## Finding the biaxial strain in the (11-20) plane that gives SiGe (P6_3mc) a chosen mean nearest-neighbour distance

We look for the biaxial strain in the (11-20) plane that brings the mean nearest-neighbour distance of SiGe (P6_3mc) to 2.366 Å, within 0.003 Å, using Tersoff calculations in LAMMPS. Only the settings -4.5, -3, -1.5 and 0 % are available for runs.

The search starts at 0 %, which gives 2.391 Å. So far the value is too high, and stretching a crystal usually moves its atoms apart. Hence the next run uses −1.5 %. Result: 2.368 Å. This lies within the tolerance of the target, so no further run is needed. Total: two runs.